# A search of crystals that contain gold for a specified basal-plane phonon-limited resistivity at 300 K

The task was to identify which of 13 crystals that contain gold has a basal-plane phonon-limited resistivity at 300 K of 6.5 μΩ cm within 0.7 μΩ cm. The basal-plane phonon-limited resistivity at 300 K was computed successively for individual candidates with PBEsol in the unnamed plane-wave code. The following table gives the Drude plasma energy of the candidates, taken from earlier calculations.

```
candidate	structure	Drude plasma energy (eV)
BaAl2AuGe	I4mm	3.769
NiAuSn4	P4/mmm	6.621
InAu2	I4/mcm	6.606
AuPd3	I4/mmm	5.319
AuPdSn2	P-3m1	6.895
AgAu	P4/mmm	8.366
Cu3Au	I4/mmm	8.022
CuAuPd2	P3m1	5.749
Al3AuRu2	P4/mmm	5.181
AuPd	P4/mmm	6.578
LaAu2Ge2	I4/mmm	4.859
Ag2Au	R-3m	8.479
GaAg2Au	P-6m2	7.073
```

Earlier results for crystals that contain gold show that those with a higher Drude plasma energy mostly have a lower basal-plane phonon-limited resistivity at 300 K. This trend was used to guide the choice among the candidates.

For AuPdSn2, the first candidate, the calculation yields 10.9 μΩ cm.

With the value above the target, the search moved to Cu3Au, a crystal with a higher Drude plasma energy (8.022 eV), which gives 2.8 μΩ cm.

Linear estimation from the two most recent results points to a Drude plasma energy of about 7.507 eV. Among the remaining crystals, GaAg2Au, with 7.073 eV, is closest and gave 6.3 μΩ cm.

The result lies within the tolerance, and this crystal is therefore the one sought.